The volume per atom is to be calculated, candidate by candidate, for 10 crystals of space group Cmmm until one matches 37.925 Å³ within 0.200 Å³. All runs use RPBE in SIESTA. Each candidate's mean atomic mass, known in advance, is given in the table.

| candidate | mean atomic mass (u) |
|---|---|
| HfNbCo4Si4 | 61.9 |
| TiTaAl6 | 48.8 |
| VCrO4 | 27.8 |
| Ta2O5 | 63.1 |
| RhIrO4 | 59.9 |
| NbCrO4 | 34.8 |
| Ba2I2O | 108.9 |
| TaCrO4 | 49.5 |
| TiGe3O8 | 32.8 |
| TiTaSi2 | 71.2 |

For crystals of space group Cmmm, a larger volume per atom has mostly been found together with a higher mean atomic mass, and the selection relies on this.

The search begins with TiGe3O8. Its calculated volume per atom is 11.027 Å³. Too low: the next candidate needs a higher mean atomic mass. Ba2I2O, at 108.9 u, yields 37.896 Å³. The search concludes with this crystal, which matches the target.